Using GPAW with PBE+D3(BJ), a series of runs is made to locate the biaxial strain in the (0001) plane at which the mean nearest-neighbour distance of MgCdTe2 (P3m1) matches 2.7940 Å to within 0.0020 Å. Runs may be carried out at -1.6, -0.8, 0, +0.8 and +1.6 %, and at no other settings.

At 0 %, the starting point, the result is 2.7852 Å.

The value so far is too low. Since stretching a crystal usually moves its atoms apart, the next setting lies on the side this indicates, and +0.8 % gives 2.7934 Å. With this the target of 2.7940 Å is met to within tolerance, and no further runs are needed.